# Dependence of the mean nearest-neighbour distance of Rb2Sn2O3 (R-3m) on shear strain between [1-100] and [0001]

A series of optB88-vdW calculations with CP2K 2026.2 was used to identify the shear strain between [1-100] and [0001] at which the mean nearest-neighbour distance of Rb2Sn2O3 (R-3m) comes to 2.377 Å, within 0.001 Å. Calculations are available only at the following settings: 0, +1.2, +2.4 and +3.6 %.

The search started at 0 % with a result of 2.386 Å. The first run used the extreme setting and returned a value that was too high. This left settings on a single side of it, of which +1.2 % was tried next. The result was 2.383 Å. Drawing a straight line through the two most recent runs gives an estimate of about +3.6 %. The nearest setting available is +3.6 %, which yields 2.377 Å. This agrees with the target of 2.377 Å within the tolerance, and the search ends after three runs.

The table below summarizes all runs described above, in chronological order.

\begin{tabular}{lr}
\hline
strain (\%) & mean nearest-neighbour distance (Å) \\
\hline
0 & 2.386 \\
1.2 & 2.383 \\
3.6 & 2.377 \\
\hline
\end{tabular}